A crystal with a shear modulus of 20.79 GPa, to within 5.00 GPa, is to be found among 9 crystals that contain boron. Each candidate is calculated in turn with PET-OMAD-S in UPET.

The following table lists the candidates together with their mean nearest-neighbour distance, taken from earlier calculations.

| candidate | mean nearest-neighbour distance (Å) |
|---|---|
| Ti6GaSiB (P-6) | 2.4756 |
| Cd3Pb3B2C2 (P-6m2) | 2.3827 |
| CaSnB2O6 (R-3) | 1.5472 |
| TaW3Mo2B2P2 (Pm) | 2.3166 |
| Mg3B5C (Amm2) | 1.9527 |
| Sc2AlBN4 (P4/mmm) | 1.9425 |
| ScZr2B6 (R-3m) | 2.0448 |
| In2BBi2P (I-4m2) | 2.4957 |
| B2SbAs (R3m) | 2.1156 |

Earlier results for crystals that contain boron show that those with a larger mean nearest-neighbour distance mostly have a lower shear modulus. This was used to guide the choice of candidates. The calculation for the first candidate, ScZr2B6, yields 200.69 GPa. Since the value is too high, a candidate with a larger mean nearest-neighbour distance is chosen. In2BBi2P (2.4957 Å) gives 19.03 GPa. The target 20.79 GPa is thereby met, so this crystal was taken as the one looked for.